Which of 10 crystals of 5 elements has a band gap of 0.819 eV, within 0.100 eV? The band gap is calculated with r2SCAN+D4 in the unnamed code, one candidate at a time. The following table shows the volume per atom of each candidate. These values come from earlier calculations.

```
candidate            volume per atom (Å³)
AlGa2Tl3TeSe5 (Cm)                   28.9
Al2In4SbAs3P2 (P1)                   26.2
H3C4S2NO (P-1)                       12.3
Zn4Cd4TeSe3S4 (Pm)                   24.4
Cd3Hg3Te3SeS2 (Cm)                   30.7
AlGa2Cd3Bi3Te3 (Cc)                  33.2
HC5SIO (P2_1/c)                      16.3
HgH4C3I2N (P-1)                      18.0
Zn2AlAgSO3 (Cm)                      13.7
HgH4C3NF2 (P-1)                       9.9
```

Past calculations on crystals of 5 elements point to a trend. A larger volume per atom mostly comes with a smaller band gap. This guides the choice of candidates.

1. The search opens with Zn4Cd4TeSe3S4. Its band gap is 0.953 eV.
2. The result is too high. The next pick is Al2In4SbAs3P2, with a larger volume per atom of 26.2 Å³. It returns 0.812 eV.

This crystal matches 0.819 eV closely enough. The search is over.